The goal is the share of Te replaced by S that brings the lattice parameter a of Bi5SbTe9 (Cm) to 21.1270 Å, with a tolerance of 0.0900 Å. The runs use r2SCAN+D3(BJ) in VASP. We can run calculations only at 0, 11.1, 55.6, 77.8 and 100 %.

The first run, at 55.6 %, gives 21.4015 Å. To find the direction after a result above the target, we run at 77.8 % and obtain 21.1722 Å. That is within the tolerance, which ends the search after two runs.